The goal is an ionisation energy of 5.67 eV, within 0.05 eV, among 12 films that contain aluminium. The candidates are calculated one by one with r2SCAN in VASP. Structure relaxation was done separately with PBE before the calculations shown here.

The table below collects the band gap for every candidate, taken from earlier calculations.

```
candidate          crystal structure    film  band gap (eV)
Al3Sb2P(100)                   I-4m2  10.6 Å           0.65
AlAs(11-20)                 wurtzite   6.1 Å           1.29
Al5AsP4(11-20)                   R3m   7.8 Å           1.65
Al4Bi2SbP(11-20)                P3m1   8.7 Å           1.20
AlCuS2(110)                    I-42d   9.4 Å           1.72
AlGa2In3N6(10-10)               P31m   5.1 Å           0.86
Al2PN(11-20)                     R3m   6.9 Å           1.77
ScAlO3(100)                     C2/m  12.5 Å           4.74
LiAlO2(11-20)                   R-3m   8.5 Å           4.19
InAlN2(11-20)                   P3m1  10.0 Å           1.30
Al2O3(0001)                     R-3c   4.4 Å           4.04
YAl2N3(10-10)                  P-3m1  13.4 Å           0.55
```

Earlier results for films that contain aluminium show that those with a larger band gap mostly have a higher ionisation energy, and this guides which candidate to try next.

For Al3Sb2P(100), the first candidate, the calculation yields 5.05 eV.

Because the result is too low, we choose InAlN2(11-20) next, whose band gap of 1.30 eV is larger. Its value is 5.43 eV.

The linear estimate from the last two results is a band gap of about 1.71 eV, so we take AlCuS2(110), whose band gap of 1.72 eV is nearest among those left. It gives 5.69 eV.

This is the crystal we were looking for, so the search ends here, after three runs.